**Search among crystals that contain lead for a target transverse speed of sound**

The question was which of 11 crystals that contain lead has a transverse speed of sound of 2.937 km/s, within 0.070 km/s. We calculated the transverse speed of sound for one candidate at a time with MACE-MPA-0 in MACE. For each candidate, the mean atomic mass was known beforehand:

```
candidate      structure  mean atomic mass (u)
Ca3PbO4             C2/m                  48.9
Li4CdRh2Pb           R3m                  69.1
Sr2ZrPbO6          Fm-3m                  57.0
Si4GeSn2PbO16         Cm                  36.9
CdPb3Se4            C2/m                 131.2
Si3Pb              P-4m2                  72.9
MgMoPb2O6           C2/m                  63.1
La8SnPb5             I-4                 161.9
SrZrNbPbO6          P2/m                  57.5
MgPb2Se2S           Immm                 104.8
ZnPb3Se4           Pm-3m                 125.4
```

Among crystals that contain lead, a higher mean atomic mass had mostly gone with a lower transverse speed of sound in earlier results, and we chose candidates accordingly. A first calculation for Ca3PbO4 gave 3.298 km/s. The value was above the target. We moved to a higher mean atomic mass and took MgMoPb2O6 (63.1 u), which gave 2.600 km/s. Joining the last two results by a straight line gave a mean atomic mass of about 56.2 u. We took Sr2ZrPbO6, the nearest remaining candidate at 57.0 u, and got 3.255 km/s. Since the result was too high, we chose SrZrNbPbO6, with a higher mean atomic mass (57.5 u). Its result was 2.952 km/s. It was within the tolerance, so this crystal was the one sought and the search stopped.